We look for a formation energy of -1.821 eV/atom, within 0.100 eV/atom, among 11 crystals of space group Pmn2_1, calculating one candidate at a time with LDA in VASP.

Each candidate's volume per atom is known from earlier calculations and is shown below.

| candidate | volume per atom (Å³) |
|---|---|
| NiPdSi2 | 13.04 |
| NiPdGe2 | 14.22 |
| NiRuSi2 | 12.47 |
| IrPS | 15.28 |
| InAu2As | 19.40 |
| NbVO4 | 10.51 |
| NiPdSn2 | 17.30 |
| NiPtSiGe | 13.85 |
| TaNbO5 | 13.58 |
| Ce2SiGe | 22.38 |
| GaAlN2 | 10.68 |

Among crystals of space group Pmn2_1, a larger volume per atom mostly goes with a higher formation energy, according to earlier results. This helps us choose. Candidate one is NbVO4, and its formation energy is -2.886 eV/atom. The result is below the target, so we move to a larger volume per atom. The crystal NiPdGe2, at 14.22 Å³, gives -0.409 eV/atom. A linear estimate from the last two results points to a volume per atom near 12.11 Å³. The closest remaining candidate is NiRuSi2, at 12.47 Å³, which gives -0.644 eV/atom. This lies above the target. A crystal with a smaller volume per atom comes next, namely GaAlN2 (10.68 Å³), and the result is -1.273 eV/atom. Here the search finds nothing. Going by the results and by the rule that guided the search, the volume per atom of the wanted crystal should lie between 10.51 Å³ and 10.68 Å³. No untried candidate has a volume per atom in that range. Of all results, the one for GaAlN2 came closest, at -1.273 eV/atom.